Which of 13 crystals of space group R-3 has a density of 4.562 g/cm³, within 0.100 g/cm³? We calculate density for one candidate at a time, at the PET-OMAD-S level with UPET.

The mean atomic mass of each candidate is already known and listed below.

| candidate | mean atomic mass (u) |
|---|---|
| Ge | 72.63 |
| ZnCdC2O6 | 29.78 |
| MgNi4S6 | 41.04 |
| MgSnB2O6 | 26.06 |
| InCu6AuS4 | 68.44 |
| Li2WGeO6 | 36.63 |
| ScNbTe3 | 104.13 |
| ScNbSe3 | 74.96 |
| ScNbS3 | 46.81 |
| MgSiO3 | 20.08 |
| NbAl10W | 45.55 |
| AlInS3 | 47.60 |
| Li2NbVO6 | 25.37 |

For crystals of space group R-3, earlier results show that a higher mean atomic mass mostly goes with a higher density. This trend guides the choice of the next candidate. We begin with MgSiO3, obtaining 3.768 g/cm³. A higher mean atomic mass is needed, and Li2WGeO6 (36.63 u) is calculated next, returning 6.377 g/cm³. From a straight line through the two latest points, the target lies near a mean atomic mass of 25.12 u. We calculate Li2NbVO6, at 25.37 u, and obtain 4.296 g/cm³. Following a straight line through the last two results points to a mean atomic mass of roughly 26.81 u. The nearest candidate, MgSnB2O6 with 26.06 u, gives 4.497 g/cm³. Since this agrees with the target of 4.562 g/cm³, the search ends with this crystal.